## A search over the biaxial strain in the (111) plane for a chosen minimum direct gap of Si (diamond)

We determine, through calculations with PBEsol in FLEUR, the biaxial strain in the (111) plane at which the minimum direct gap of Si (diamond) equals 1.635 eV within 0.040 eV. All structures had previously been relaxed with PBE, a different method from the one used for the properties. Because the runs could be performed only at 0, +1.5, +3 and +4.5 %, the search for the wanted value is restricted to these settings.

At 0 %, the initial run gives 2.514 eV. With the first run at a limit of the range and its value too high, the search could move in one direction only. It turned next to +3 %, and the result was 2.013 eV. A straight line through the last two runs reaches the target at about +5.3 %. The nearest available setting is +4.5 %, which gives 1.635 eV. That is close enough to the target of 1.635 eV, and the search is complete after three runs.

All of these runs are collected in the following table in the order in which they were carried out.

```
strain (%),minimum direct gap (eV)
0,2.514
3,2.013
4.5,1.635
```